### Strain along [010] under uniaxial stress required for a given band gap of Ge8Te4Se3S (Pm)

Problem: find the strain along [010] under uniaxial stress at which the band gap of Ge8Te4Se3S (Pm) reaches 0.432 eV within 0.004 eV. The band gap is calculated with rev-vdW-DF2 in VASP. Runs can be performed at 0, +0.8, +1.6 and +2.4 %, and at no other setting.

The first run, at 0 %, gives 0.325 eV. An extreme setting was used first and gave a value below the target. The search is thus confined to the settings on the opposite side, of which +0.8 % is taken next. It yields 0.366 eV. The linear estimate based on the last two runs is +2.09 %. At +2.4 %, the nearest setting available, the result is 0.434 eV. The result lies within the tolerance, so the search ends here.